Search over share of La replaced by Lu for a target refractive index of LaClO (P4/nmm)

Which share of La replaced by Lu gives LaClO (P4/nmm) a refractive index of 1.921, within 0.008? Runs with PBE in VASP settle it. The available settings are 0, 25, 50, 75 and 100 %, and no others.

A first calculation at 75 % yields 1.966. Too high. With a single point the direction is unknown, so we try 100 %, which gives 1.917. That meets the target 1.921 within the tolerance. Search complete after two runs. By interpolation, the setting for exactly 1.921 is about 98.0 %.